Among 10 crystals of space group R3m, one is sought whose longitudinal speed of sound equals 5.66 km/s to within 0.20 km/s. Calculations with SevenNet-l3i5 in SevenNet are made for a single candidate at a time. Earlier calculations give the following values of mean nearest-neighbour distance for the candidates.

```
candidate    mean nearest-neighbour distance (Å)
Zr2Hf2CN2                                 2.2782
Zn3Cd2Se2S3                               2.4380
NbSi7C8                                   1.9104
ZrHf2SnS8                                 2.6151
TiSi4C5                                   1.9111
BaSrIN                                    2.9310
MgGaInO4                                  2.0089
Sc2ZnO4                                   2.0332
HfTiCO                                    2.2099
Cu2PtIr                                   2.6231
```

Previous results show a tendency, within crystals of space group R3m, for a larger mean nearest-neighbour distance to go with a lower longitudinal speed of sound. This informs the order in which candidates are examined. TiSi4C5 is taken first, and its longitudinal speed of sound is 8.88 km/s. With the value above the target, a candidate with a larger mean nearest-neighbour distance is needed, and Zn3Cd2Se2S3 (2.4380 Å) gives 4.16 km/s. Drawing a straight line through the two latest results gives a mean nearest-neighbour distance of about 2.2706 Å. Zr2Hf2CN2, with 2.2782 Å, is the nearest of those remaining and gives 5.75 km/s. With this the search is complete after three runs: this is the crystal required.